For Li2CN2 (I4/mmm), we look for the pressure that brings the lattice parameter a to 3.5831 Å, allowing a tolerance of 0.0100 Å. Each run is a calculation with PET-OMat-S in UPET 0.3.1. The calculations are limited to a fixed set of settings, namely 0, 3, 6 and 9 GPa, and no values in between are available.

A first run at 0 GPa yields 3.6908 Å.

The value so far is too high. Since pressure usually shortens the lattice parameters, the next setting should lie on the side this indicates, and so we take 6 GPa, which gives 3.5017 Å.

A straight line through the last two runs reaches the target at about 3.4 GPa. The nearest available setting is 3 GPa, and it gives 3.5843 Å.

The result is close enough to the target of 3.5831 Å, and no further runs are needed.